Problem: find the biaxial strain in the (111) plane for which the in-plane stress of HfPtSi (half-Heusler) equals -5.1 GPa within a tolerance of 0.5 GPa. Calculations use PBEsol in VASP 6.6.1. Consider only -1.5, -0.75, +0.75 and +1.5 %, since runs at any other setting are not possible here.

Start with -0.75 %. The result is -2.4 GPa. The value so far is too high. Since more stretching needs more tensile stress, the next setting is -1.5 %. It gives -4.9 GPa. The value is accepted. In total, two runs were made.